# Selecting among crystals of space group P4/nmm by mean nearest-neighbour distance

Calculations with VASP at the PBEsol level are applied to 11 crystals of space group P4/nmm, one at a time, to find a crystal whose mean nearest-neighbour distance is 1.92 Å within 0.03 Å. The table below gives the mean atomic mass of each candidate, which is known beforehand.

\begin{tabular}{lr}
\hline
candidate & mean atomic mass (u) \\
\hline
SrMnPb2 & 139 \\
ZrPbS & 110 \\
CaGeBC & 34 \\
RbZnBi & 120 \\
SrCdF4 & 46 \\
VNiPd & 72 \\
YAlPt2P & 107 \\
LaClO & 63 \\
LaFeSi & 74 \\
RbKS & 52 \\
CaZn2Ge2 & 63 \\
\hline
\end{tabular}

Since earlier results for crystals of space group P4/nmm show that those with a higher mean atomic mass mostly have a larger mean nearest-neighbour distance, the mean atomic mass of each candidate offered a guide to where its mean nearest-neighbour distance would lie.

1. The search starts with RbKS, for which the calculation gives 3.14 Å.
2. As the result exceeds the target, the search turns to a crystal with a lower mean atomic mass, namely CaGeBC (34 u), and obtains 1.94 Å.

The crystal thus satisfies the requirement, and the search concluded after two runs.